We sought the share of Si replaced by Sn at which the density of Si3Ge7 (Imm2) reaches 4.65 g/cm³, within 0.04 g/cm³, using PBE calculations in CP2K. Calculations are available only at 0, 33.3, 66.7 and 100 %.

A first calculation at 100 % yielded 5.19 g/cm³. The search began at an extreme setting. That run gave a value above the target. All remaining candidates therefore lie on one side. The next run, at 33.3 %, gives 4.65 g/cm³. This lies within the tolerance of the target value. No further runs are needed.